**Identifying a crystal with a specified formation energy among crystals of space group C2/c**

The aim was to find which of 10 crystals of space group C2/c has a formation energy of -2.8686 eV/atom, within 0.1000 eV/atom. Candidates were calculated one after another using PBEsol in CP2K 2026.2. The mean atomic mass of each candidate is already known and is listed below.

| candidate | mean atomic mass (u) |
|---|---|
| Ag2Au | 137.6 |
| AlCuW2O8 | 48.9 |
| LiSbS2 | 48.2 |
| Pt4B3 | 116.1 |
| YTaO4 | 55.6 |
| AuPt2 | 195.7 |
| LuScTi2O7 | 38.9 |
| LiTaSiO5 | 37.0 |
| TaNbC2 | 74.5 |
| Ni4B3 | 38.2 |

Earlier results for crystals of space group C2/c show that those with a higher mean atomic mass mostly have a higher formation energy. This trend guides the choice of candidates.

1. We started with AuPt2, which gave 0.0732 eV/atom.
2. The last result exceeded the target. We therefore moved to a lower mean atomic mass and calculated TaNbC2 (74.5 u), obtaining -0.6974 eV/atom.
3. With the result above the target, we turned to LiTaSiO5, whose mean atomic mass of 37.0 u is lower. It yielded -2.8385 eV/atom.

It is therefore the crystal that was looked for. The search required three runs.